### Setting the density of ZrCo2SnH6 (Amm2) by biaxial strain in the (010) plane

At what biaxial strain in the (010) plane does the density of ZrCo2SnH6 (Amm2) reach 6.280 g/cm³, within 0.005 g/cm³? Calculations with PET-OMat-S in UPET 0.3.1 answer this. Runs are possible only at 0, +0.5, +1 and +1.5 %.

A first calculation at 0 % gives 6.348 g/cm³. The value so far is too high. Since stretching a crystal usually lowers its density, the next setting is +0.5 %. It gives 6.319 g/cm³. A straight line through the last two runs reaches the target near +1.17 %. The nearest available setting is +1 %, which gives 6.281 g/cm³. Close enough to the target of 6.280 g/cm³. The search ends after three runs.